The pressure at which the density of CdS (wurtzite) comes to 5.239 g/cm³, within 0.020 g/cm³, is sought. Calculations were performed with PBEsol in VASP. No settings other than 0, 1.5, 3, 4.5 and 6 GPa were considered in the calculations.

The search is started at 0 GPa, where 4.833 g/cm³ is obtained. The next run used 3 GPa, which gave 5.050 g/cm³. This setting was chosen on the side indicated by physics, since pressure raises the density and the preceding value was too low. The target is estimated at about 5.6 GPa by a straight line through the two latest runs. The nearest setting that can be used is 6 GPa, and it gives 5.241 g/cm³. This value lies within the tolerance, so the search was concluded after three runs.